# Finding a wanted effective electron mass among crystals of four elements

The aim is to find, among 10 crystals of four elements, a crystal whose effective electron mass is 1.125 mₑ within 0.040 mₑ. We use r2SCAN in VASP and calculate one candidate at a time. Before these calculations, all structures had been relaxed with PBEsol. The band gap of each candidate is known from previous calculations and is given in the table.

| candidate | structure | band gap (eV) |
|---|---|---|
| Sc2TaNbO8 | P2 | 4.179 |
| ZnCdGe4O10 | Amm2 | 1.526 |
| Cd6Te3Se2S | Pm | 0.939 |
| Mg2SiGeO6 | Cc | 4.078 |
| WMoPb2O8 | I-4 | 3.022 |
| NaNbSO2 | P4/mmm | 1.225 |
| GaInSeS | Pm | 1.140 |
| K3TaNb2O9 | Cm | 2.445 |
| SiGeSn2O8 | I-4 | 2.277 |
| La2YAlO6 | Amm2 | 3.327 |

Earlier results for crystals of four elements show that those with a larger band gap mostly have a larger effective electron mass. This guides the choice of candidates.

Our first choice is GaInSeS, with a result of 0.327 mₑ.

We need a higher value, so we choose WMoPb2O8 with its larger band gap of 3.022 eV. It gives 1.150 mₑ.

This crystal meets the target of 1.125 mₑ, so the search stops after two runs.